The goal is a Fermi velocity of 4.352 ×10⁵ m/s for PtSe2 (CdI2 type), within 0.030 ×10⁵ m/s, by adjusting the biaxial strain in the (0001) plane. The runs below were done with LDA in FLEUR. The atomic positions and cell shapes were taken from a prior PBE+D3(BJ) relaxation. The set of settings is fixed at -4.5, -3, -1.5 and 0 %, and runs outside that set are not possible.

I started at 0 %, which gives 4.663 ×10⁵ m/s. At an end of the range, the first value was too high. There is nothing further out to try, so the search steps inward to −1.5 %, where the value is 4.531 ×10⁵ m/s.

Fitting a straight line to the last two runs gives roughly −3.5 %. Taking the nearest available setting, −3 %, the result is 4.342 ×10⁵ m/s. That counts as a match for the target, and the search is finished after three runs.